Using UPET 0.3.1 and PET-OMat-S, we search for the biaxial strain in the (0001) plane at which Ca2AlCd2As (P-6) reaches a strain normal to the plane of -0.427 % within 0.090 %. Calculations are available only at the following settings: -1, -0.5, +0.5 and +1 %.

Starting at -1 %, the calculation yields 0.915 %.

Recall that a crystal that is stretched in a plane usually gets thinner across it. The value so far being too high, the next run takes -0.5 %, and the result is 0.453 %.

Fitting a straight line to the last two results puts the target at roughly +0.45 %. Running at +0.5 %, the nearest setting, gives -0.424 %.

With this result inside the tolerance, the search ends after three runs.